For CdCu2SnSe4 (I-42m) I looked for the share of Se replaced by S that gives a formation energy of -0.493 eV/atom, accepting a deviation of up to 0.008 eV/atom. The calculations were done with r2SCAN+D3(BJ)+SOC in the unnamed plane-wave code. Only the following settings can be run: 0, 25, 50, 75 and 100 %.

A first calculation at 0 % yields -0.425 eV/atom.
The first run was at the end of the setting range, and its value was too high. With only one direction left, I moved to 50 %, which gave -0.496 eV/atom.
This meets the target: at 50 % the result is -0.496 eV/atom. The search took two runs.
An interpolation between the runs puts the exact value of -0.493 eV/atom at about 47.9 %.